Volume per atom across crystals of three elements: search for a target value

I wanted to find which of 10 crystals of three elements has a volume per atom of 11.7 Å³, within 0.4 Å³, calculating the volume per atom for one candidate at a time with SevenNet-l3i5+D3(BJ) in SevenNet 0.13.0.

I list the candidates with their mean atomic mass, which was available before the search.

```
candidate            mean atomic mass (u)
CaZrO3 (P3m1)                        35.9
ZrSi3O8 (P3m1)                       25.3
ZnHgS2 (R3m)                         82.5
Mg3PbO4 (I4mm)                       43.0
WSeS (Pm)                            98.3
WMo2S6 (Cm)                          63.1
Zr3HfSe8 (P-4m2)                     90.3
Na5Cl4F (I4/mmm)                     27.6
Sn4SeS7 (Pm)                         64.9
H2SeO4 (P2_12_12_1)                  20.7
```

Earlier results for crystals of three elements show that those with a higher mean atomic mass mostly have a larger volume per atom. I use this to guide the choice.

1. My first calculation was for WSeS. It gave 18.6 Å³.
2. The result is above the target. Next came WMo2S6, with a lower mean atomic mass of 63.1 u, which gave 17.3 Å³.
3. Since the value exceeds the target, I took ZrSi3O8, whose mean atomic mass is lower at 25.3 u. The result was 20.1 Å³.
4. Contrary to the rule of thumb, ZrSi3O8 lies further from the target. The mean atomic mass is evidently not all that counts, and I went on with further candidates. To bring the value down, I picked H2SeO4, with a lower mean atomic mass (20.7 u), and got 11.4 Å³.

With this result inside the tolerance, I have found the crystal, after four runs.